Finding a chosen density of states near the Fermi level among crystals that contain rhenium

The target is a density of states near the Fermi level of 0.45 states/eV per atom, within 0.02 states/eV per atom. There are 16 crystals that contain rhenium to choose from. Candidates are calculated one by one, using PBEsol in VASP. The mean nearest-neighbour distance of every candidate is known from earlier calculations. Here they are.

```
candidate  structure  mean nearest-neighbour distance (Å)
TiRe7           P2/m                               2.6217
ZrVRe           Imma                               2.7417
InRePb2O6      Fm-3m                               2.1518
Re3N           P-6m2                               2.2837
LaRe2SiC        Cmcm                               2.2317
ReW3          P4/mmm                               2.7171
VRe        CsCl type                               2.6031
Re3P2S3        P-62m                               2.3533
Hf6Ga2Re       P-62m                               2.7885
RuRe            P3m1                               2.6615
TaReW           Amm2                               2.7259
Re6GeSnC2     P4/mmm                               2.2085
Re3W            Pmma                               2.6265
ReB2        P6_3/mmc                               1.9547
ReW3            R-3m                               2.7151
CrReS6          P4/m                               2.1606
```

Among crystals that contain rhenium, a larger mean nearest-neighbour distance mostly goes with a higher density of states near the Fermi level. Earlier results show this. We use it to pick the next candidate.

Start with Re3P2S3. The calculation gives 0.70 states/eV per atom. The value is too high. The next crystal, InRePb2O6, has a smaller mean nearest-neighbour distance: 2.1518 Å. It gives 0.35 states/eV per atom. The last two results define a straight line. That line meets the target at a mean nearest-neighbour distance near 2.2094 Å. So Re6GeSnC2 is next, at 2.2085 Å. It yields 0.97 states/eV per atom. A straight line through the last two results puts the target at a mean nearest-neighbour distance of about 2.1609 Å. Among the crystals left, CrReS6 comes nearest, at 2.1606 Å. It gives 0.45 states/eV per atom. That is close enough to 0.45 states/eV per atom. So this crystal is the answer. It took four runs.